Which of 8 crystals with the rutile structure has a static permittivity of 14.07, within 0.30? The static permittivity is determined for one candidate at a time with the unnamed code using PBEsol. For each of the candidates, the band gap has already been calculated in earlier work, and these values are collected in the table below.

```
candidate	band gap (eV)
MgCl2	4.55
SiO2	5.35
MgBr2	3.10
MgF2	6.89
GeO2	1.57
ThO2	4.11
MgH2	3.48
SrCl2	5.25
```

Earlier results for crystals with the rutile structure show that those with a larger band gap mostly have a lower static permittivity, and this trend guided the choice of candidates.

The search starts with MgH2, for which the calculation gives 10.76.

Because the last value is too low, GeO2 is chosen next for its smaller band gap of 1.57 eV, yielding 14.11.

This value matches the target of 14.07 within the tolerance, so this crystal is the one sought.